Matching a target effective hole mass within crystals of space group Amm2

Task: among 15 crystals of space group Amm2, find one with an effective hole mass of 0.316 mₑ, within 0.050 mₑ. I compute one candidate at a time, using r2SCAN+rVV10 in the unnamed code. Each candidate's minimum direct gap, taken from earlier calculations, is shown below.

```
candidate,minimum direct gap (eV)
NbPb2BiO6,2.11
YTaPb2O6,3.49
Ba2ZrGeO6,3.32
ZrGePb2O6,3.03
TaAlPb2O6,1.89
TaPb2BiO6,2.07
Ga4As3P,1.29
Sr2NbBiO6,3.74
Zr2TiPb3O9,3.21
Al4As3P,1.71
NbSn2BiO6,2.73
Sr2ZrGeO6,3.63
In2ICl,1.48
Tl2ICl,2.17
Ca2ZrGeO6,4.10
```

Among crystals of space group Amm2, a larger minimum direct gap has mostly gone with a larger effective hole mass in earlier results. This guides my choice.

ZrGePb2O6 comes first. It gives 0.544 mₑ.

That is above the target. Next is NbSn2BiO6, with a smaller minimum direct gap of 2.73 eV. Result: 0.760 mₑ.

The result for NbSn2BiO6 moved away from the target, against the rule of thumb. So the minimum direct gap is not all that counts. I continue. Since the value exceeded the target, the next candidate was chosen with a smaller minimum direct gap. The calculation for TaAlPb2O6 (1.89 eV) yielded 0.494 mₑ.

Linear estimate: the target lies near a minimum direct gap of 1.33 eV. The closest remaining candidate is Ga4As3P (1.29 eV), which gives 0.151 mₑ.

A straight line through the last two results puts the target at a minimum direct gap of about 1.58 eV. Of those left, In2ICl comes nearest, at 1.48 eV. It gives 0.300 mₑ.

That is the crystal sought. I needed five runs to find it.